# The surface energy of films with (11-20) faces and the choice of a candidate

Among 13 films with (11-20) faces, one with a surface energy of 1.72 J/m² to within 0.05 J/m² is sought. Each candidate in turn is calculated with PET-OMAD-S+D3(BJ) in UPET.

From earlier calculations, the mean nearest-neighbour distances of the candidates are as follows.

| candidate | crystal structure | film | mean nearest-neighbour distance (Å) |
|---|---|---|---|
| MgZnSeS(11-20) | R3m | 8.0 Å | 2.33 |
| GaCuTeS(11-20) | R3m | 7.9 Å | 2.30 |
| GaInN2(11-20) | P3m1 | 6.8 Å | 1.94 |
| Al5AsP4(11-20) | R3m | 7.8 Å | 2.34 |
| In2S3(11-20) | R-3 | 12.9 Å | 2.48 |
| AlB2P3(11-20) | P3m1 | 6.8 Å | 1.98 |
| Al2SbP(11-20) | R3m | 10.3 Å | 2.41 |
| Al3As2P(11-20) | P3m1 | 4.0 Å | 2.36 |
| Ga2InAs2P(11-20) | P3m1 | 6.1 Å | 2.41 |
| GaAlSb2(11-20) | R3m | 13.0 Å | 2.62 |
| Cd2SeS(11-20) | R3m | 4.2 Å | 2.48 |
| ScGaN2(11-20) | P3m1 | 8.4 Å | 1.94 |
| ZnCdSeS(11-20) | R3m | 4.1 Å | 2.33 |

For films with (11-20) faces, previous results indicate that the surface energy is mostly lower where the mean nearest-neighbour distance is larger. The search uses this to select candidates. The calculation for the first candidate, In2S3(11-20), yields 0.68 J/m². Too low a result calls for a smaller mean nearest-neighbour distance. The choice falls on AlB2P3(11-20), whose mean nearest-neighbour distance is 1.98 Å, and it gives 1.50 J/m². The value falls short of the target, so the search moves to a smaller mean nearest-neighbour distance, taking GaInN2(11-20) (1.94 Å). Its result is 1.75 J/m². It is thus the crystal that was looked for.